Of 11 crystals that contain calcium, one was sought with a formation energy of -3.2423 eV/atom, within 0.1000 eV/atom. The formation energy was calculated candidate by candidate, using PBEsol in Quantum ESPRESSO 7.5. The mean nearest-neighbour distance of each candidate was already known from earlier calculations:

| candidate | mean nearest-neighbour distance (Å) |
|---|---|
| SrCaTiNbO6 (Pmmm) | 2.125 |
| Ca2SO (P4/mmm) | 2.639 |
| SrCaHfRuO6 (I-4) | 2.087 |
| Ca2Ge (antifluorite) | 3.080 |
| SrCaScTcO6 (F-43m) | 2.105 |
| SrCaNb2O6 (P4/mmm) | 2.158 |
| Ca3AsCl3 (Pm-3m) | 2.843 |
| BaCaY2Mg8 (P3m1) | 3.196 |
| Ca2HfO4 (I4/mmm) | 2.073 |
| CaLaTiAlO6 (F-43m) | 2.043 |
| CaZrAu2S4 (Pc) | 2.393 |

Guide for the choice: in earlier results for crystals that contain calcium, those with a larger mean nearest-neighbour distance mostly also had a higher formation energy.

Started with Ca2SO, which gave -2.3678 eV/atom. Since the value was too high, the next candidate needed a smaller mean nearest-neighbour distance. CaZrAu2S4, at 2.393 Å, was run and gave -1.0267 eV/atom. The run on CaZrAu2S4 did not follow the rule of thumb and took the result away from the target. Other factors besides the mean nearest-neighbour distance were at work. The search went on. To bring the value down toward the target, a smaller mean nearest-neighbour distance was tried: CaLaTiAlO6, at 2.043 Å, which gave -3.3106 eV/atom. The value fell within the tolerance, so the search ended with this crystal.